# Finding the share of Ba replaced by Sr that gives BaSnO3 (cubic perovskite) a wanted volume per atom

We want to find the share of Ba replaced by Sr at which BaSnO3 (cubic perovskite) attains a volume per atom of 14.03 Å³, to within 0.04 Å³. This is done with a series of calculations using PBE in GPAW 26.7.0. For this question we are restricted to runs at 0, 33.3, 66.7 and 100 %.

Starting at 33.3 %, we obtain 14.30 Å³. The value so far lies above the target. Since one run cannot show the direction to go, we try 66.7 % next and obtain 14.05 Å³. With this result inside the tolerance, the search stops, having taken two runs in total.